Which of these 12 crystals of the Cu3Au type has a density of 6.4 g/cm³, give or take 0.3 g/cm³? One candidate at a time, LDA calculations in GPAW 26.7.0 answer that.

The table lists the known mean atomic mass for each candidate.

```json
[
  {"candidate": "Ag3Sb", "mean atomic mass (u)": 111.3},
  {"candidate": "CaTl3", "mean atomic mass (u)": 163.3},
  {"candidate": "Zn3Sn", "mean atomic mass (u)": 78.7},
  {"candidate": "CaIn3", "mean atomic mass (u)": 96.1},
  {"candidate": "ScAl3", "mean atomic mass (u)": 31.5},
  {"candidate": "YPb3", "mean atomic mass (u)": 177.6},
  {"candidate": "TiAl3", "mean atomic mass (u)": 32.2},
  {"candidate": "ScGa3", "mean atomic mass (u)": 63.5},
  {"candidate": "Cd3Ni", "mean atomic mass (u)": 99.0},
  {"candidate": "TaHg3", "mean atomic mass (u)": 195.7},
  {"candidate": "LuIn3", "mean atomic mass (u)": 129.9},
  {"candidate": "BaBi3", "mean atomic mass (u)": 191.1}
]
```

Going by earlier results for crystals of the Cu3Au type, those with a higher mean atomic mass mostly have a higher density. This guides which one to try. A first run on Ag3Sb yields 10.3 g/cm³. To bring the value down, TiAl3 is next, as its mean atomic mass is lower (32.2 u). The result is 3.6 g/cm³. The last two results, joined by a straight line, reach the target at a mean atomic mass of about 65.3 u. So next is ScGa3, with 63.5 u, giving 6.6 g/cm³. With that, the search is over, since this crystal meets the target within tolerance.